The question is at which share of Al replaced by Fe the lattice parameter a of LaAlO3 (cubic perovskite) comes to 3.91 Å, within 0.01 Å. It is settled by PET-OMat-S calculations run in UPET 0.3.1. We can run at 0, 25, 50 and 75 %, nothing in between.

Run one is at 0 % and gives 3.81 Å. First run at an end of the range: too low. Remaining settings all lie on one side, and 25 % is next, with 3.82 Å. Not far enough yet. The next run, further along at 50 %, gives 3.83 Å. Moving further in the same direction, to 75 %, gives 3.91 Å. Close enough to 3.91 Å, and the search stops here.